The question is which of 11 films that contain cadmium has an ionisation energy of 3.6 eV, within 0.1 eV. I calculated the ionisation energy one candidate at a time with PBE+D3(BJ) in VASP. Before these calculations, the geometries had already been relaxed with PBEsol. Earlier calculations give the band gap of each candidate, listed in the table below.

```
candidate         crystal structure   film  band gap (eV)
Mg4CdO5(010)                   Immm  8.7 Å          2.208
CdGeAs2(110)                  I-42d  8.4 Å          0.567
Zn3Cd2S5(11-20)                 R3m  5.9 Å          2.319
Cd3Te2Se(100)                 I-4m2  4.5 Å          1.793
Be2Cd3TeS4(100)               I-4m2  7.7 Å          0.708
CdSe(110)               zinc blende  6.5 Å          1.516
CdZnS2(11-20)                  P3m1  3.9 Å          2.720
Cd5TeSeS3(11-20)                R3m  8.5 Å          1.468
SrCdSbF(100)                 P4/nmm  4.4 Å          0.376
MgZn2CdS4(11-20)               P3m1  9.8 Å          2.480
CdBiBrO2(010)                P2_1/m  6.3 Å          2.942
```

In earlier results for films that contain cadmium, the ones with a larger band gap mostly had a higher ionisation energy, which is what I used here.

1. I started with Cd5TeSeS3(11-20), which gives 5.6 eV.
2. This is too high, so a crystal with a smaller band gap is next: SrCdSbF(100), with 0.376 eV. It gives 3.6 eV.

That matches 3.6 eV, so this is the crystal I was after, found in two runs.